The biaxial strain in the (001) plane that gives Fe7Pd6Pt (P4/mmm) a chosen density

The task is to find the biaxial strain in the (001) plane that brings the density of Fe7Pd6Pt (P4/mmm) to 10.91 g/cm³, within 0.01 g/cm³. Each run uses PBEsol in VASP 6.6.1. Only the settings -0.75, 0, +0.75 and +1.5 % are available for this search.

The initial setting is 0 %, and the result is 10.98 g/cm³. So far the result is too high, and stretching a crystal usually lowers its density. The next run therefore uses +1.5 % and yields 10.83 g/cm³. A straight line through the two latest results meets the target near +0.70 %. The closest available setting is +0.75 %, which gives 10.91 g/cm³. This lies within the tolerance, so the search stops here.

The table below lists every run described above, in the order of execution.

| strain (%) | density (g/cm³) |
|---|---|
| 0 | 10.98 |
| 1.5 | 10.83 |
| 0.75 | 10.91 |